Tuning the mean nearest-neighbour distance of PrO2 (fluorite) through the pressure

Target: a mean nearest-neighbour distance of 2.3282 Å for PrO2 (fluorite), within 0.0020 Å. The pressure is varied in MS2 runs with VASP. Runs are possible only at 0, 2, 4, 6 and 8 GPa.

The search starts at 4 GPa, which gives 2.3179 Å.

Because pressure usually brings the atoms closer together, a value that is too low points to 2 GPa as the next setting. It gives 2.3270 Å. This meets the target of 2.3282 Å within tolerance, and no further runs are needed.